Which of the crystals that contain zinc has the wanted band gap

The task is to find which of 12 crystals that contain zinc has a band gap of 3.52 eV, within 0.10 eV. The band gap is calculated for one candidate at a time, with HSE06@PBE in GPAW 26.7.0. The geometries were taken from an earlier relaxation with PBE, a method different from the one used here. The following list gives the known mean atomic mass for all candidates.

| candidate | mean atomic mass (u) |
|---|---|
| Zn2CdSe2S (Cm) | 72 |
| Zn4TeSe2S (Ama2) | 72 |
| Zn5CdO6 (Cm) | 45 |
| Zn2In2O5 (P6_3/mmc) | 49 |
| Mg3ZnSe4 (P-43m) | 57 |
| Na2ZnGeO4 (C2/m) | 31 |
| ZnAl4CdO8 (F-43m) | 30 |
| ZnSO4 (Pnma) | 27 |
| ZnBeCdS3 (P3m1) | 47 |
| MgZnO2 (Pmmn) | 30 |
| ZnAl6SiN8 (Pm) | 23 |
| Mg3ZnGe4O12 (C2) | 31 |

Earlier results for crystals that contain zinc show that those with a higher mean atomic mass mostly have a smaller band gap, and we use this to guide the choice of the next candidate.

We start with ZnBeCdS3 and obtain a band gap of 2.77 eV. That is too low, so the next candidate should have a lower mean atomic mass: Na2ZnGeO4, with 31 u, which gives 3.48 eV. The search is thus finished after two runs, since this crystal is the one we set out to find.